This page records a search for the shear strain between [001] and [110] that brings the mean nearest-neighbour distance of VMn (CsCl type) to 2.427 Å (tolerance 0.003 Å), using SevenNet-0 in SevenNet 0.13.0. Runs are possible at 0, +1.8, +3.6 and +5.4 % and at no other settings.

Starting at 0 %, I get 2.492 Å. The next run uses +1.8 % and gives 2.470 Å. I chose it because the first run, made at the extreme setting, gave a result that was too high, so only settings on one side were left. By a straight line through the two latest results the target lies at about +5.3 %. At +5.4 %, the closest available, I get 2.428 Å. This meets the target of 2.427 Å within the tolerance, and I stopped after three runs.